# Which of the single layers that contain chlorine has the electron affinity we want

The goal is to find, among 10 single layers that contain chlorine, one with an electron affinity of 4.65 eV to within 0.10 eV. We compute the electron affinity candidate by candidate, using PBEsol in GPAW 26.7.0. For the structures, we used ones already relaxed with PBE, a separate method from the one used here. Earlier calculations have the band gap for all the candidates, listed below.

\begin{tabular}{lr}
\hline
candidate & band gap (eV) \\
\hline
LiScCl4 & 3.1 \\
Zn3SiGe2Cl18 & 2.4 \\
SnPbCl4 & 2.4 \\
ScFeCl6 & 0.8 \\
ScCl3 & 3.9 \\
LiAlCl4 & 4.5 \\
CuAuCl2O4 & 0.9 \\
ZnGeCl6 & 2.5 \\
CdSn2PbCl8 & 2.7 \\
FeCl3 & 0.4 \\
\hline
\end{tabular}

So for single layers that contain chlorine, earlier results say the band gap and the electron affinity mostly move in opposite directions. A larger band gap tends to mean a smaller electron affinity, and we pick on that basis.

First up is Zn3SiGe2Cl18, at 5.25 eV. The value is too high. A crystal with a larger band gap is taken next, LiScCl4 (3.1 eV), and gives 4.82 eV. That is too high, so a crystal with a larger band gap comes next: ScCl3, with a band gap of 3.9 eV. It gives 4.34 eV. Between 3.1 eV and 3.9 eV: that's the band gap the wanted crystal should have, judging by the results and the rule we followed. Unfortunately, none of the untried candidates has a band gap in that interval, so there's nothing left to pick. Of the three runs we made, the one that got nearest was for LiScCl4, at 4.82 eV.